Which of 9 crystals of space group P321 has a band gap of 4.670 eV, within 0.200 eV? The band gap is calculated for one candidate at a time. The calculations use LAK in VASP 6.6.1. Before these calculations, the structures were relaxed. The method for that step was PBEsol. The table lists the mean atomic mass of each candidate. These values are already known.

<table>
<tr><th>candidate</th><th>mean atomic mass (u)</th></tr>
<tr><td>Ba3VGa3Si2O14</td><td>41.4</td></tr>
<tr><td>Ba3TaGa3Si2O14</td><td>47.1</td></tr>
<tr><td>Ba3NbGa3Si2O14</td><td>43.2</td></tr>
<tr><td>CaH12Br2O6</td><td>14.7</td></tr>
<tr><td>HfSnO2</td><td>82.3</td></tr>
<tr><td>HfTiO2</td><td>64.6</td></tr>
<tr><td>InF3</td><td>43.0</td></tr>
<tr><td>Cs3Sb2Cl9</td><td>68.7</td></tr>
<tr><td>Cs3Bi2Cl9</td><td>81.1</td></tr>
</table>

Earlier results for crystals of space group P321 show a trend. Those with a higher mean atomic mass mostly have a smaller band gap. This guides the choice.

1. The first calculation is for Cs3Bi2Cl9. It gives a band gap of 3.722 eV.
2. Too low. The next candidate needs a lower mean atomic mass. That is Cs3Sb2Cl9, at 68.7 u. Its result is 2.622 eV.
3. Against the rule of thumb, Cs3Sb2Cl9 moved the result away from the target. The mean atomic mass is not the only factor. The search continues. We are below the target. We therefore move to a lower mean atomic mass. The candidate Ba3TaGa3Si2O14 has 47.1 u and gives 4.747 eV.

This crystal meets the target of 4.670 eV. The search is complete.